A search was made for the biaxial strain in the (100) plane at which the density of Ni3IrSi2Ge2 (Pm) equals 8.570 g/cm³ to within 0.020 g/cm³, using PET-OMat-S as implemented in UPET. Only the settings 0, +1.5, +3 and +4.5 % can be examined, as the runs are restricted to these values.

The search begins at 0 %, where the value is 8.709 g/cm³. It is known that stretching a crystal usually lowers its density. As the result so far was too high, the search continued with +1.5 %, yielding 8.579 g/cm³. This lies within the tolerance, and the search ended there.